We search 9 crystals that contain copper for a crystal with a degree of spin polarisation near the Fermi level of 98.0 %, accepting deviations up to 3.0 %. Each candidate is calculated separately with PBEsol in GPAW.

Values of the mean nearest-neighbour distance from earlier calculations are available for all candidates and are listed below.

```
candidate           mean nearest-neighbour distance (Å)
NiCu2WO6 (R3)                                    1.9285
CuSnO3 (R-3)                                     2.0461
Co5CuPt2 (P3m1)                                  2.4958
CuSnO3 (C2/m)                                    1.9770
AlCo2Cu (P4/mmm)                                 2.4340
CoCuAgSn (F-43m)                                 2.6721
MgFeCuMo (P4mm)                                  2.5805
Mn2FeCu4Pt (Pmm2)                                2.5646
NbFeCo3Cu3 (P-4m2)                               2.5039
```

The choice of candidate follows a trend seen in earlier results for crystals that contain copper: where the mean nearest-neighbour distance is larger, the degree of spin polarisation near the Fermi level is mostly lower. We begin with AlCo2Cu, and the calculation gives 73.3 %. This is too low, so the next candidate should have a smaller mean nearest-neighbour distance. We choose CuSnO3 (C2/m), whose mean nearest-neighbour distance is 1.9770 Å, and obtain 99.7 %. With this value inside the tolerance, the crystal sought has been found, and the search ends after two runs.